Goal: a lattice parameter c of 4.85 Å for MgSnH3 (Cmcm), within 0.01 Å, by tuning the pressure. Calculations: PBEsol in VASP. For this, I am restricted to runs at 0, 2, 4, 6 and 8 GPa.

At 2 GPa the result is 4.80 Å. Result is too low. From physics, pressure usually shortens the lattice parameters. Next I ran 0 GPa, and it gave 4.85 Å. Close enough to 4.85 Å. Search done.